For Cu2SiS3 (Cmc2_1), we look for the strain along [100] under uniaxial stress at which the transverse strain equals 0.630 % to within 0.060 %. Each run uses LDA in CP2K. We can run the calculation at -2, -1, +1 and +2 %, but not at any other setting.

Starting from +2 %, the calculation returns -0.572 %.

So far the result is too low. It is known that a crystal that is stretched in one direction usually shrinks across it. This points to -1 % as the next setting, which yields 0.298 %.

Drawing a straight line through the last two points gives about -2.1 %. The nearest setting we can use, -2 %, yields 0.597 %.

With this, the target is met and the search is complete.